For MgAg (CsCl type), we want a strain normal to the plane of -0.28 % (within 0.06 %) and ask which biaxial strain in the (111) plane gives it. Calculations with PBEsol in VASP were used to find out. Only the settings -1.5, -0.75, +0.75 and +1.5 % were possible for the runs.

At -0.75 %, the result is 0.30 %.

Since a crystal that is stretched in a plane usually gets thinner across it and our value was too high, it made sense to try +1.5 % next. That run gave -0.52 %.

A straight line through the last two runs reaches the target at about +0.84 %. The nearest setting we can use is +0.75 %, and it gives -0.26 %.

That is within the tolerance, so the search stops here.

Below is a table of all the runs mentioned above, kept in the order in which they were run.

```
strain (%),normal strain (%)
-0.75,0.30
1.5,-0.52
0.75,-0.26
```